Suppose we need the mean nearest-neighbour distance of Al2Ga2SnO8 (C2/m) to be 1.8894 Å, within 0.0005 Å. We find the strain along [001] under uniaxial stress that achieves this by calculating with PBE in VASP at one setting after another. Runs were not possible at arbitrary settings. We could use 0, +1, +2 and +3 % and no others.

Our first calculation is at +1 %. The result is 1.8923 Å. The result so far is too high. Since stretching a crystal usually moves its atoms apart, the next setting should lie on the side that corrects this, so we ran 0 %, which gave 1.8892 Å. This result meets the target within the tolerance, so we stopped the search at this point.